# Finding a crystal with the right minimum direct gap among crystals of space group Cm

The question here is which of 10 crystals of space group Cm has a minimum direct gap of 0.8 eV, within 0.1 eV. We calculate the minimum direct gap one candidate at a time with r2SCAN+D3(BJ) in VASP.

Earlier calculations give us the mean nearest-neighbour distance of every candidate, as listed here:

\begin{tabular}{lr}
\hline
candidate & mean nearest-neighbour distance (Å) \\
\hline
Mo2TeS3 & 2.446 \\
Al4Se3S & 2.390 \\
ZrSn2Se3S3 & 2.601 \\
WMo3Se2S6 & 2.421 \\
WMo2Se3S3 & 2.437 \\
Bi2Sb2Te5S & 2.947 \\
In4TeSe2S & 2.629 \\
Ga8Te2Se3S3 & 2.428 \\
ZrHf2Se5S & 2.619 \\
Mo4Se5S3 & 2.452 \\
\hline
\end{tabular}

Among crystals of space group Cm, earlier results show that a larger mean nearest-neighbour distance mostly comes with a smaller minimum direct gap. This guides which candidate we try next. The first candidate is Al4Se3S, which gives 1.8 eV. The result exceeds the target, so a larger mean nearest-neighbour distance is needed. ZrHf2Se5S has 2.619 Å and gives 1.0 eV. From the last two results, a straight line says we need a mean nearest-neighbour distance of roughly 2.676 Å. Among the remaining crystals, In4TeSe2S is nearest with 2.629 Å. Its result is 0.8 eV. This result is close enough to 0.8 eV, which makes it the crystal we were after.